## Dependence of the maximum zone-centre phonon frequency without LO shift of GaAl3As4 (Amm2) on strain along [100] under uniaxial stress

At which strain along [100] under uniaxial stress does the maximum zone-centre phonon frequency without LO shift of GaAl3As4 (Amm2) equal 381 cm⁻¹, within 1 cm⁻¹? The question is answered by PBEsol calculations in the unnamed code. No settings other than -3, -1.5, 0, +1.5 and +3 % are accessible to calculation.

Starting at 0 %, the calculation gives 376 cm⁻¹. With the value too low and the trend unknown, the next run is placed at −1.5 %, giving 381 cm⁻¹. This satisfies the tolerance. In total the search comprised two runs.